Screening films that contain gallium for a given minimum direct gap

A minimum direct gap of 2.112 eV, within 0.050 eV, is sought among 10 films that contain gallium. Candidates are calculated one after another with PBEsol in VASP. For each candidate, the mean nearest-neighbour distance was calculated earlier. These values appear below.

\begin{tabular}{lrrr}
\hline
candidate & crystal structure & film & mean nearest-neighbour distance (Å) \\
\hline
Al2GaInSb2P2(010) & Cm & 6.2 Å & 2.46 \\
Ga2O3(001) & C2/m & 11.3 Å & 1.85 \\
Ga2BN3(10-10) & – & 8 Å, B at the surface & 1.72 \\
GaP(10-10) & wurtzite & 13.3 Å & 2.32 \\
GaIn4As5(11-20) & R3m & 8.5 Å & 2.57 \\
Al2GaN3(010) & Imm2 & 4.7 Å & 1.83 \\
AlGaPN(11-20) & P3m1 & 5.3 Å & 1.97 \\
AlGaIn3P5(010) & Imm2 & 8.1 Å & 2.42 \\
Ga2In3As2P3(11-20) & R3m & 4.1 Å & 2.41 \\
Al2Ga2InP5(11-20) & R3m & 3.9 Å & 2.31 \\
\hline
\end{tabular}

In films that contain gallium, the mean nearest-neighbour distance and the minimum direct gap mostly move in opposite directions, as earlier results show. Those with a larger mean nearest-neighbour distance thus tend to have a smaller minimum direct gap. This guided the search.

First, Al2GaInSb2P2(010) is tried. It gives a minimum direct gap of 0.700 eV. This falls short of the target. Al2GaN3(010) is chosen next, since its mean nearest-neighbour distance of 1.83 Å is smaller. The result is 2.109 eV. This crystal is therefore the one sought.